This section determines the biaxial strain in the (10-10) plane for which the in-plane stress of CuH (wurtzite) is −1.686 GPa within 0.300 GPa. All runs use PBE in SIESTA. Runs are available at -2, -1, +1 and +2 % and at no intermediate or further settings.

Starting at +1 %, the calculated value is 1.633 GPa.

It is known that more stretching needs more tensile stress. With the current value too high, this points to −2 % as the next setting. The run gave −3.282 GPa.

From the last two runs, a linear estimate gives roughly −1.0 %. The next run is therefore at −1 %, the nearest possible setting, and gives −1.700 GPa.

The result is within the tolerance, which ends the search. In total, three runs were needed.